Target: a band gap of 2.07 eV within 0.10 eV, among 9 crystals of space group P3m1 that contain nitrogen. Each candidate is calculated in turn with PBE0 in VASP. Prior structure relaxation: PBEsol. Each candidate with its mean atomic mass, known beforehand:

```
candidate  mean atomic mass (u)
AlGa2P2N                     40
AlInBN3                      32
Sc2AlInN4                    36
YScAlN3                      34
ScAl3N4                      23
InBPN                        43
Y2AsN                        67
ScAl2N3                      23
GaInN2                       53
```

For crystals of space group P3m1 that contain nitrogen, earlier results link a higher mean atomic mass mostly to a smaller band gap. The choice of candidates follows this.

1. ScAl3N4 first. Its band gap comes out as 5.08 eV.
2. Above the target, so a higher mean atomic mass is tried next. GaInN2, at 53 u, gives 2.11 eV.

Close enough to 2.07 eV, so this is the crystal sought.